For BaFe2As2 (I4/mmm), the mean nearest-neighbour distance is to be brought to 2.45 Å, within 0.01 Å, by varying the pressure. Calculations with PBEsol in Quantum ESPRESSO 7.5 supply the values. Runs can be performed at 0, 5, 10 and 20 GPa and at no other settings.

The search begins at 0 GPa, which gives 2.51 Å.

The current result is too high, and pressure usually brings the atoms closer together. This points to 10 GPa as the next setting. The run there gives 2.45 Å. This is within the tolerance, and the search ends.